**Identifying films that contain gallium with a target ionisation energy**

The aim is to identify, from 16 films that contain gallium, a crystal whose ionisation energy equals 5.47 eV with a tolerance of 0.06 eV. Candidates are calculated one after another with HSE06@PBE in GPAW. Structural relaxation was carried out beforehand at the r2SCAN level.

Earlier calculations provide the band gap for every candidate, as summarised in the following table.

```
candidate         crystal structure    film  band gap (eV)
Ga3AlAs4(11-20)                P3m1   6.0 Å           1.54
AlGa2N3(100)                   Imm2   6.3 Å           3.12
Al2Ga2AsP3(010)                  Cm   5.9 Å           1.16
Al2GaAs3(11-20)                P3m1   8.0 Å           1.79
AlGa4As5(11-20)                 R3m   6.0 Å           0.88
Ga6SbAs5(10-10)                P31m  12.1 Å           1.58
AgGaS2(110)                   I-42d   8.2 Å           2.87
AlGaInP3(010)                    Cm   3.9 Å           2.78
GaInP2(11-20)                   R3m   6.0 Å           1.20
YGaIn2N4(010)                    Cm   5.4 Å           1.50
AlGa2AsP2(11-20)               P3m1   5.9 Å           1.12
Ga2AsP(11-20)                   R3m   9.8 Å           1.50
AlGa3As3P(010)                   Cm   6.0 Å           0.94
Ga5P4N(100)                    Imm2   3.7 Å           2.94
Ga3Sb2P(010)                   Imm2  18.7 Å           0.82
GaInO3(11-20)                   R3c   5.3 Å           2.76
```

For films that contain gallium, earlier data suggest that the ionisation energy is mostly higher where the band gap is larger, which is used to direct the search.

For the first candidate, Ga3AlAs4(11-20), the calculated ionisation energy is 5.76 eV. The result is above the target, so GaInP2(11-20), with a smaller band gap of 1.20 eV, is calculated next and gives 5.72 eV. Since the result lies above the target, the next candidate should have a smaller band gap. The choice is AlGa3As3P(010) (0.94 eV), giving 5.61 eV. As this exceeds the target, a crystal with a smaller band gap is chosen next: Ga3Sb2P(010), with 0.82 eV, which gives 4.80 eV. As this falls short of the target, a crystal with a larger band gap is chosen next: AlGa4As5(11-20), with 0.88 eV, which gives 5.46 eV. The target is reproduced within the tolerance, and this crystal is accordingly selected.